# Tuning the lattice parameter a of GaInO3 (C2/m) by pressure

The aim was to find the pressure at which the lattice parameter a of GaInO3 (C2/m) reached 12.86 Å, within 0.02 Å. This was done with PET-OMat-S+D3(BJ) calculations in UPET 0.3.1. Only the settings 0, 2.5, 5 and 10 GPa were available for the runs.

A first run was made at 0 GPa and gave 13.07 Å. Because pressure usually shortens the lattice parameters, and the value obtained so far was too high, the appropriate next setting was 5 GPa. It gave 12.86 Å. This met the target within the tolerance, which concluded the search.